Among 11 crystals that contain caesium, which one comes to a mean nearest-neighbour distance of 3.54 Å, within 0.06 Å? To find out, SevenNet-0 calculations are run in SevenNet, one crystal at a time.

Below, the candidates are listed with their known mean atomic masses.

| candidate | mean atomic mass (u) |
|---|---|
| Cs2Se (Fdd2) | 115 |
| Cs2PNO6 (Pm) | 41 |
| Cs3CoBr5 (I4/mcm) | 95 |
| CsRbSiI5Br (Imm2) | 107 |
| CsLaPb2O6 (P4/mmm) | 78 |
| CsRb2Sn3Br9 (P-3m1) | 92 |
| CsNiF3 (cubic perovskite) | 50 |
| Cs2LiMnC6N6 (Fm-3m) | 30 |
| CsTiSeO (Pmm2) | 69 |
| Cs2Ni2PdSe4 (C2/m) | 90 |
| CsLiAu2Cl6 (I-4m2) | 75 |

In previous results for crystals that contain caesium, the mean nearest-neighbour distance is mostly larger when the mean atomic mass is higher. That trend guides which candidate to try. For CsRbSiI5Br, the first candidate, the result is 2.95 Å. The result is too low. We move to a crystal with a higher mean atomic mass, Cs2Se (115 u), which gives 3.52 Å. This crystal is the one that was looked for, so the search stops here.